# In-plane stress of MgO (rock salt) as a function of biaxial strain in the (001) plane

At which biaxial strain in the (001) plane does the in-plane stress of MgO (rock salt) equal 4.2 GPa, within 0.5 GPa? The question is answered by PBE calculations in Quantum ESPRESSO. The admissible settings for a run are limited to -1.6, -0.8, +0.8 and +1.6 %.

The first run, at -0.8 %, gives -2.5 GPa.

At this stage the result was too low. It is known that more stretching needs more tensile stress. Accordingly, the search moved to +1.6 %, where the calculated value was 4.3 GPa.

As this is within the tolerance of the target value, no further runs were made. The search required two runs.